## Target mean nearest-neighbour distance: a search over crystals that contain titanium

Calculations with PET-MAD-S 1.6 in UPET 0.3.1 are run on 11 crystals that contain titanium, one after the other, until one has a mean nearest-neighbour distance of 2.1099 Å within 0.0300 Å.

Known values of the mean atomic mass for all candidates:

\begin{tabular}{lr}
\hline
candidate & mean atomic mass (u) \\
\hline
SrTiO3 (cubic perovskite) & 36.7 \\
TiInRu2 (P4/mmm) & 91.2 \\
TiAlRuW (F-43m) & 89.9 \\
ZrTi3N4 (Cmmm) & 36.4 \\
TiCuGe (Cmcm) & 61.3 \\
Ti3VAl2N2 (P3m1) & 34.6 \\
Ti3NbSi4 (Pmmm) & 43.6 \\
TiSi4C5 (I-4m2) & 22.0 \\
TiMoCN (R3m) & 42.5 \\
ZrTiO4 (Pmma) & 33.8 \\
TiSi2 (Cmcm) & 34.7 \\
\hline
\end{tabular}

The choice is guided by earlier results for crystals that contain titanium. In these, the mean nearest-neighbour distance is mostly larger where the mean atomic mass is higher.

We start with Ti3NbSi4, which gives 2.5928 Å. To bring the value down, a crystal with a lower mean atomic mass is chosen. This is TiSi4C5 (22.0 u), which gives 1.9010 Å. The linear estimate for the mean atomic mass is about 28.5 u. ZrTiO4 comes closest among the remaining candidates, at 33.8 u. Result: 1.9821 Å. Too low. Next is TiMoCN, whose mean atomic mass is higher at 42.5 u. The result is 2.1193 Å. This crystal matches the target. No further candidates are needed.